## Finding the strain along [11-20] under uniaxial stress that gives BN (P6_3/mmc) a chosen volume per atom

For BN (P6_3/mmc), we look for the strain along [11-20] under uniaxial stress that gives a volume per atom of 8.98 Å³, to within 0.01 Å³. Each run is a rev-vdW-DF2 calculation in VASP 6.6.1. We can carry out runs at -0.8, 0, +0.8 and +1.6 % and at no other settings.

We begin at 0 % and obtain 8.93 Å³. So far the value is too low. Physics gives a clear hint here: stretching a crystal usually gives it more volume. Following that hint, we move to +0.8 % and obtain 8.99 Å³. This meets the tolerance, and no further runs are needed.